The in-plane stress of InGaZnO4 (R3m) is to be brought to 4.65 GPa, within 0.70 GPa, by varying the biaxial strain in the (11-20) plane. Each run is a PET-OMat-S calculation in UPET. Only the settings -3, -1.5, +1.5 and +3 % are available for runs.

The search starts at +1.5 %, which gives 3.40 GPa. So far the value is too low, and more stretching needs more tensile stress. Hence the next run uses +3 %. Result: 6.77 GPa. No setting meets the target. +1.5 % and +3 % are neighbours whose results bracket 4.65 GPa, but neither lies within the tolerance. The closer is +1.5 %, with 3.40 GPa. A straight line between the two reaches 4.65 GPa at about +2.1 %.